**Reaching a target band gap in La2TiO5 (Pnma) by adjusting the biaxial strain in the (010) plane**

The question is at which biaxial strain in the (010) plane the band gap of La2TiO5 (Pnma) reaches 3.343 eV, within 0.007 eV. Calculations with vdW-DF-C09 in SIESTA 5.4.2 are used to answer it. The crystal structures were relaxed beforehand with r2SCAN. Runs can be carried out at -2, -1, 0, +1 and +2 %, and at no other setting.

The search begins at -2 %, which yields 3.477 eV.

The opening run, at an outermost setting, returned a value above the target. All remaining candidates lie on one side of it. The search continues with -1 %, which gives 3.436 eV.

A straight line through the last two runs reaches the target at about +1.3 %. The nearest available setting is +1 %, which gives 3.366 eV.

Drawing a straight line through the two latest points places the target near +1.7 %. The run is made at +2 %, the nearest available setting, and gives 3.339 eV.

With this value the target is reached within the tolerance. The search is complete.